The question was which biaxial strain in its plane gave TlI (single layer) a band gap of 2.873 eV, within 0.010 eV. It was answered with calculations using rev-vdW-DF2 in VASP 6.6.1. Only the settings 0, +1.5, +3 and +6 % were available for the runs.

At +1.5 %, the first run gave 2.720 eV.

The result was too low. With only one point, the direction was unknown, so +6 % was tried next, and it gave 2.876 eV. The tolerance was met at this point, and the search ended.